The question was at which shear strain between [110] and [001] the lattice thermal conductivity at 300 K of CaO (rock salt) reached 24.9 W/(m K), within 0.1 W/(m K). We answered it with PBEsol calculations in Quantum ESPRESSO 7.5. The answer had to come from runs at 0, +1.5, +3 and +4.5 %. Those were the only settings allowed.

A first run at 0 % came out at 25.8 W/(m K). The first run sat at the edge of the available settings, and its value came out too high. That left one side to search. +1.5 % came next and gave 25.4 W/(m K). From the last two runs, a straight line gave about +3.4 %. We took +3 %, the closest available. It gave 24.9 W/(m K). The target was 24.9 W/(m K), and this result fell within the tolerance. The search ended.